The biaxial strain in the (0001) plane at which the in-plane stress of AlIn3O6 (R3) comes to 5.163 GPa, within 0.500 GPa, is sought. Calculations were performed with PET-OMat-S in UPET. No settings other than -1.6, -0.8, +0.8 and +1.6 % were considered in the calculations.

A first run is made at -1.6 %. It gives -5.659 GPa. The next run used +0.8 %, which gave 2.702 GPa. This setting was chosen on the side indicated by physics, since more stretching needs more tensile stress and the preceding value was too low. By a linear estimate from the last two runs, the target lies at about +1.51 %. The run is made at the nearest available setting, +1.6 %, and gives 5.308 GPa. The deviation from the target is within the tolerance. The search was therefore closed.